**Finding the strain along [11-20] under uniaxial stress that gives WMoN2 (P3m1) a target volume per atom**

Here we search for the strain along [11-20] under uniaxial stress that brings the volume per atom of WMoN2 (P3m1) to 10.224 Å³ within 0.009 Å³, using PBE in SIESTA. Only 0, +1.2, +2.4 and +3.6 % can be chosen as settings for a run.

We start at +2.4 % and obtain 10.349 Å³. At this point the value is too high. Recall that stretching a crystal usually gives it more volume. Following this, we move to +1.2 %, which gives 10.286 Å³. A linear estimate from the last two runs puts the target near 0.0 %. We run at 0 %, the closest available setting, and get 10.223 Å³. Since this lies within the tolerance, we stop here.